In this exercise, the pressure is varied until the volume per atom of ReWO6 (P4/mmm) equals 13.57 Å³ within 0.03 Å³. The values are calculated with PBE using VASP. The admissible settings for a run are 0, 2.5, 5, 7.5 and 10 GPa. No other values can be treated.

The first run, at 7.5 GPa, gives 13.46 Å³.

As the value found so far is too low and pressure lowers the volume per atom, the search continues with 5 GPa. The result at this setting is 13.59 Å³.

This lies within the tolerance of the target, and the search ends here after two runs.